The question considered here is which share of Se replaced by Te brings the density of Ge4Se3S (Pm) to 4.90 g/cm³, to within 0.02 g/cm³. It is answered by calculations in the unnamed plane-wave code with rVV10. Runs were possible at 0, 33.3, 66.7 and 100 % only, and the discussion below is confined to these settings.

As a starting point, the calculation at 100 % gives 5.23 g/cm³. An extreme setting was chosen for the first run, and the result exceeds the target. Consequently the search is confined to one side of the range. The next run, at 33.3 %, returns 4.90 g/cm³. The deviation from the target is within the tolerance. The search is accordingly complete after two runs.